Calculations with PBEsol in VASP were used to find which of 9 crystals that contain zirconium has a formation energy of −0.9545 eV/atom, within 0.1000 eV/atom. We calculated one candidate at a time.

The following table reports, for each candidate, the mean nearest-neighbour distance obtained in earlier calculations.

| candidate | structure | mean nearest-neighbour distance (Å) |
|---|---|---|
| ZrTi3O8 | P1 | 1.920 |
| ZrHf3C4 | Pmmm | 2.305 |
| MgZrO3 | P4mm | 2.011 |
| Zr3HfPb4O12 | I4mm | 2.129 |
| Zr2TaGeO8 | P-4m2 | 2.007 |
| KLaZrSnO6 | P-42_1m | 2.172 |
| ZrV3O8 | C2/m | 1.923 |
| Zr3Ti2Al | R32 | 2.981 |
| Zr2HfTaMo2 | Imm2 | 2.813 |

Earlier results for crystals that contain zirconium show that those with a larger mean nearest-neighbour distance mostly have a higher formation energy. This trend guides the choice of candidates.

1. We started with KLaZrSnO6, which gave −2.7622 eV/atom.
2. To raise the result, the next candidate needed a larger mean nearest-neighbour distance. Zr2HfTaMo2, with 2.813 Å, gave 0.1453 eV/atom.
3. The last result exceeded the target. We therefore moved to a smaller mean nearest-neighbour distance and calculated ZrHf3C4 (2.305 Å), obtaining −1.0064 eV/atom.

It is therefore the crystal that was looked for. The search required three runs.